# Selecting from crystals of three elements by volume per atom

Among 13 crystals of three elements, we look for a volume per atom of 8.064 Å³, allowing 0.500 Å³. Candidates are calculated one after another with MACE-MPA-0 in MACE 0.3.16. The mean atomic mass is already known for each candidate and is listed below.

| candidate | structure | mean atomic mass (u) |
|---|---|---|
| ZrNbMo2 | Heusler | 94 |
| TaNb3N4 | P-6m2 | 64 |
| HfNbO4 | P-4m2 | 56 |
| NbCo6Ge6 | P6/mmm | 68 |
| SrMg2Ag | P4/mmm | 61 |
| TaCu3S4 | P-43m | 62 |
| MnCrB2 | P2/c | 32 |
| BaMnO3 | P6_3/mmc | 48 |
| FeCoB2 | Imma | 34 |
| Cu3Ag3Sn2 | R3m | 94 |
| Cu7Ag2Sn3 | P3m1 | 85 |
| TaPO | P2_1/c | 76 |
| PbCO3 | R3m | 53 |

We are guided by a trend from earlier results for crystals of three elements: a higher mean atomic mass mostly comes with a larger volume per atom.

The first result, for PbCO3, is 14.050 Å³. The result is above the target. Next is MnCrB2, with a lower mean atomic mass of 32 u, giving 8.064 Å³. With this result the crystal meets the target of 8.064 Å³, and we stop after two runs.